**Matching a set maximum zone-centre phonon frequency without LO shift among crystals that contain aluminium**

Which of 14 crystals that contain aluminium has a maximum zone-centre phonon frequency without LO shift of 641.9 cm⁻¹, within 20.0 cm⁻¹? The maximum zone-centre phonon frequency without LO shift is calculated with PET-OMAD-S in UPET 0.3.1, one candidate at a time. The volume per atom of each candidate, known from earlier calculations:

| candidate | volume per atom (Å³) |
|---|---|
| AlIn2As3 (P-3m1) | 21.052 |
| Nb3Al5 (Pmmm) | 16.056 |
| ScAl2In3N6 (Cm) | 13.496 |
| Al5Sb3As2 (Imm2) | 26.464 |
| Al3PtRh2 (Cmmm) | 13.509 |
| AlBN2 (P-4m2) | 8.067 |
| AlBAs2 (P-4m2) | 18.045 |
| AlBSbP (R3m) | 19.204 |
| NbAl2Ru3 (P4/mmm) | 13.975 |
| Sc2AlN3 (Immm) | 10.267 |
| Nb5Al2C3 (R-3m) | 13.705 |
| Al6CuRu5 (Cmmm) | 13.120 |
| Al6AsP5 (C222) | 20.838 |
| AlGa2In3N6 (P3m1) | 13.266 |

The choice is guided by earlier results for crystals that contain aluminium: where the volume per atom is larger, the maximum zone-centre phonon frequency without LO shift is mostly lower. Al6AsP5 is run first and yields 437.6 cm⁻¹. Too low. Next comes Nb3Al5, with a smaller volume per atom of 16.056 Å³, giving 358.0 cm⁻¹. This runs against the rule of thumb: Nb3Al5 lands further from the target. Volume per atom is not the only factor. To bring the value up, Sc2AlN3 follows, whose volume per atom of 10.267 Å³ is smaller. Result: 630.4 cm⁻¹. With this result the search is complete: this crystal meets 641.9 cm⁻¹.